The goal is a band gap of 3.000 eV for AlBN2 (P-4m2), within 0.006 eV. We vary the biaxial strain in the (001) plane and calculate with PBEsol in GPAW 26.7.0. Calculations are available only at -1.5, -1, -0.5 and 0 %.

The first run, at 0 %, gives 2.922 eV. The search began at an end of the available settings. That result falls short of the target. The next candidate is -0.5 %, on the only side left. It yields 2.961 eV.

A linear estimate from the last two runs gives about -1.00 %. We run at -1 %, the closest setting, and obtain 3.001 eV. It matches the target of 3.000 eV within the tolerance. No further runs are needed.